At which biaxial strain in the (010) plane does the strain normal to the plane of Al5CoCu (Cm) reach -1.06 %, within 0.10 %? We answer this with PBEsol calculations in GPAW. Only the settings -1, -0.5, +0.5 and +1 % are admissible for the calculations.

The search begins at +0.5 %, with a result of -0.53 %. The value obtained so far is too high. It is known that a crystal that is stretched in a plane usually gets thinner across it, so the search moves to +1 % and obtains -1.00 %. No further adjustment is required, as this result meets the tolerance.